### HfO2 (P2_1/c): setting the formation energy by changing the share of Hf replaced by Zr

At which share of Hf replaced by Zr does the formation energy of HfO2 (P2_1/c) reach -3.49 eV/atom, within 0.01 eV/atom? Calculations with SevenNet-0 in SevenNet answer this. Only the values 0, 25, 50, 75 and 100 % can be sampled in the calculations.

We start at 100 %. The result is -3.38 eV/atom. Run one used the outermost setting, and the value came out too high. The remaining settings are all on one side. The search moved to 75 %. This run gave -3.43 eV/atom. A straight line through the last two runs reaches the target at about 45 %. The nearest available setting is 50 %, which gives -3.49 eV/atom. This result lies close enough to the target of -3.49 eV/atom. The search stops after three runs.